### Screening crystals that contain titanium by their formation energy

Which of 10 crystals that contain titanium has a formation energy of -3.40 eV/atom, within 0.10 eV/atom? To find out, we calculate the formation energy with r2SCAN in GPAW, one candidate at a time.

Earlier calculations already give the mean nearest-neighbour distance of each candidate, as listed in the following table.

| candidate | mean nearest-neighbour distance (Å) |
|---|---|
| Hf2Ti2VN5 (C2/m) | 2.087 |
| TiNb3Al2Ru6 (P-3m1) | 2.663 |
| TiSi (Pnma) | 2.478 |
| HfTiMo2Si4 (Pmm2) | 2.573 |
| Ti3Ir (Pm-3n) | 2.573 |
| Zr2HfTiS8 (C2/m) | 2.495 |
| BaSrTi2O6 (P4mm) | 2.083 |
| Ti2NiPd3Ge3 (Amm2) | 2.532 |
| SrTiO3 (Imma) | 2.097 |
| ZrTi2MoGe4 (C2/m) | 2.585 |

For crystals that contain titanium, earlier results show that the mean nearest-neighbour distance and the formation energy mostly rise together, so that a larger mean nearest-neighbour distance goes with a higher formation energy. We used this trend to pick the next candidate.

First we calculate Ti3Ir, which gives -0.61 eV/atom. Since we are above the target, we look for a smaller mean nearest-neighbour distance. For BaSrTi2O6 it is 2.083 Å, and the result is -3.40 eV/atom. That matches the target of -3.40 eV/atom, and so this crystal is the one sought. The search took two runs in total.